**Pressure required for a target minimum direct gap in BeO (wurtzite)**

BeO (wurtzite): the pressure is sought at which the minimum direct gap equals 11.010 eV within 0.030 eV. Runs use G0W0@PBE in VASP. All crystal structures come from a prior relaxation with PBEsol. Runs are available only at 0, 3, 6 and 12 GPa.

Starting at 0 GPa, the calculation gives 10.379 eV. The first run used the setting at one end of the range, and its value came out too low. That leaves only the settings on one side, so 6 GPa is tried next. It gives 10.697 eV.

The last two runs, joined by a straight line, put the target near 11.9 GPa. The run at 12 GPa, the closest setting available, gives 10.990 eV. The target is 11.010 eV, and this result is within tolerance. The search ends after three runs.

The table gives every run in chronological order.

```
pressure (GPa),minimum direct gap (eV)
0,10.379
6,10.697
12,10.990
```